Which of 11 crystals of four elements has an effective hole mass of 0.345 mₑ, within 0.070 mₑ? To answer this, the candidates are calculated one at a time with PBEsol in the unnamed code. The table below lists the band gap of each candidate. These values come from earlier calculations.

```
candidate	structure	band gap (eV)
LaSc2GaO6	R3	4.355
Mg4CdSe4S	Imm2	2.050
Zn3GaInO6	R3m	1.002
Al3Ga3As4P2	P1	1.343
LuScAl2O6	P-3m1	3.829
Al2GeO4F2	Pnma	4.232
Mg2GaAuS4	I-42m	1.401
RbKAl2Br8	Cmmm	2.228
Li2Al3AgTe6	P31m	0.360
Ba8As4H2O	I4/mmm	0.562
Cs3LaLu2S6	C2/m	2.042
```

For crystals of four elements, a larger band gap mostly goes with a larger effective hole mass. The search uses this as a guide.

1. The first calculation is for Cs3LaLu2S6. Its effective hole mass is 0.633 mₑ.
2. The result is too high. The next candidate is Mg2GaAuS4, with a smaller band gap of 1.401 eV. It gives 1.993 mₑ.
3. The result for Mg2GaAuS4 moved away from the target. This goes against the rule of thumb. So the band gap is not all that counts. The search goes on. Since the value was too high, the next candidate needed a smaller band gap. Li2Al3AgTe6, at 0.360 eV, was run and gave 0.362 mₑ.

That matches the target. No further crystal needs to be checked.